The aim is to find the pressure at which PbSe (rock salt) attains a minimum direct gap of 0.81 eV, to within 0.02 eV. Calculations with GLLB-SC in GPAW provide the answer. A prior relaxation with r2SCAN supplies the crystal structures for these calculations. Runs are available at 0, 1, 2 and 4 GPa and at no other settings.

The search starts at 4 GPa, where the result is 0.63 eV. With the first run at the edge of the range and its value too low, every remaining candidate lies on one side. The search turns to 1 GPa and obtains 0.91 eV. The two most recent runs define a straight line that meets the target at about 2.1 GPa. The run at 2 GPa, the nearest available setting, gives 0.81 eV. The value now falls within the tolerance, which ends the search after three runs.